This entry follows a search through 12 crystals of space group R3m for an effective hole mass of 1.88 mₑ, within 0.06 mₑ. Each candidate is calculated in turn with r2SCAN, using VASP 6.6.1.

Here is the band gap for each candidate, taken from earlier calculations.

| candidate | band gap (eV) |
|---|---|
| CsLuBr2Cl2 | 4.76 |
| NaAsNF | 1.74 |
| Zn4PbTe4Se | 0.60 |
| MgAlGaO4 | 3.68 |
| Cs2TiI3Br3 | 1.19 |
| HgPb3Te4 | 0.70 |
| KGeAsO | 0.92 |
| K4CdAsP | 1.06 |
| CaZrHfPbO6 | 4.15 |
| B2PN | 0.56 |
| ZnPbS2 | 1.21 |
| Ga5As2P3 | 1.48 |

In earlier results for crystals of space group R3m, the ones with a larger band gap have mostly had a larger effective hole mass too. We use this to pick the next candidate. First up is CaZrHfPbO6. Its effective hole mass comes out at 1.62 mₑ. That is too low, so next comes a crystal with a larger band gap: CsLuBr2Cl2, at 4.76 eV. It gives 1.91 mₑ. This is the crystal the search was after, found after two runs.